The task is to set the strain along [001] under uniaxial stress so that the band gap of ZnPdP4 (Pc) is 0.316 eV, give or take 0.010 eV. We use PBEsol calculations in VASP 6.6.1. The runs are limited to -3, -2, -1 and 0 %.

We start at 0 %. The result is 0.458 eV.

The search started at one end of the range, and the result was too high. That leaves only the settings on one side. I chose -2 % for the next run. The result was 0.321 eV. So the target of 0.316 eV is met within the tolerance. It took two runs.